Finding the pressure at which TiNbAlRu (F-43m) reaches a target Fermi velocity

We want a Fermi velocity of 2.592 ×10⁵ m/s for TiNbAlRu (F-43m), within 0.010 ×10⁵ m/s. The setting to change is the pressure. All runs are PBE calculations in VASP. Only a fixed set of settings can be used. These are 0, 2.5, 5, 7.5 and 10 GPa.

At 0 GPa, the first run gives 2.397 ×10⁵ m/s. The first run already sat at an end of the range and came out too low. So the search can only move in one direction. We try 5 GPa next. It gives 2.502 ×10⁵ m/s. The linear estimate from the last two runs is about 9.3 GPa. The closest setting we can use is 10 GPa. There the result is 2.595 ×10⁵ m/s. This is close enough to 2.592 ×10⁵ m/s. The search ends after three runs.